The aim was to find the strain along [11-20] under uniaxial stress at which the volume per atom of SiS2 (CdI2 type) reached 18.403 Å³, within 0.010 Å³. This was determined by calculations with optB88-vdW in VASP. Runs were possible only at the following settings: -1, -0.5, 0, +0.5 and +1 %.

The first run, at +0.5 %, gave 18.575 Å³. The current value was too high, and because stretching a crystal usually gives it more volume, the search turned to the side this implied. At -0.5 % the result was 18.465 Å³. A linear estimate from the last two runs placed the target near -1.06 %. The run was made at the closest available setting, -1 %, and gave 18.409 Å³. The value was within the tolerance, so the search concluded after three runs.